### Setting the maximum zone-centre phonon frequency without LO shift of LiNbO2 (P6_3/mmc) by biaxial strain in the (10-10) plane

The maximum zone-centre phonon frequency without LO shift of LiNbO2 (P6_3/mmc) depends on the biaxial strain in the (10-10) plane. Target: 707.7 cm⁻¹, tolerance 2.0 cm⁻¹. Each run is an r2SCAN calculation in the unnamed plane-wave code. Runs are possible at -2, -1, 0, +1 and +2 % only.

We begin at 0 % and get 715.2 cm⁻¹.

Too high. The direction is not yet known. A probe at +1 % gives 706.9 cm⁻¹. This falls within the tolerance, and the search is done.